For AlIn6As2P5 (R3m), I'm looking for the biaxial strain in the (0001) plane that gives a volume per atom of 25.8 Å³ ± 0.1 Å³, using PET-OMat-S in UPET 0.3.1. The runs are limited to the following settings: -1.5, 0, +1.5 and +3 %.

Starting point 0 %, result 26.5 Å³. Stretching a crystal usually gives it more volume. Given that the value is too high, -1.5 % is the sensible next setting, and it gives 25.9 Å³. Close enough to the target of 25.8 Å³. Done after two runs.